### Screening crystals of the CsCl type that contain gold for a target elastic constant C44

Which of 9 crystals of the CsCl type that contain gold has an elastic constant C44 of 48.2 GPa, within 2.0 GPa? The elastic constant C44 is calculated with PBEsol in VASP for one candidate at a time. The formation energy of each candidate is known from earlier calculations:

```
candidate  formation energy (eV/atom)
ZnAu                          −0.2190
BeAu                          −0.1784
AuPd                          −0.0592
LiAu                          −0.4994
CuAu                          −0.0536
MgAu                          −0.6064
MnAu                           0.0757
LaAu                          −0.7378
YAu                           −0.8655
```

Among crystals of the CsCl type that contain gold, a higher formation energy mostly goes with a higher elastic constant C44, according to earlier results. The search uses this.

The search begins with ZnAu, which gives 57.9 GPa. Too high. Next is LiAu, with the lower formation energy of −0.4994 eV/atom, giving 47.4 GPa. This crystal is the one sought. Search complete.